At what biaxial strain in the (010) plane does CrAgO2 (C2/m) attain an in-plane stress of -5.755 GPa, to within 0.500 GPa? Calculations with PBEsol in VASP are used to answer this. Calculations are available only at the following settings: -1.5, -0.75, +0.75 and +1.5 %.

The search begins at +1.5 %, where the result is 4.912 GPa.

The result up to this point is too high. Given that more stretching needs more tensile stress, the setting +0.75 % is examined next. It gives 2.542 GPa.

A linear estimate from the last two runs places the target near -1.88 %. The closest setting available is -1.5 %, which yields -5.531 GPa.

The target of -5.755 GPa is thereby met within the tolerance, and the search stops here.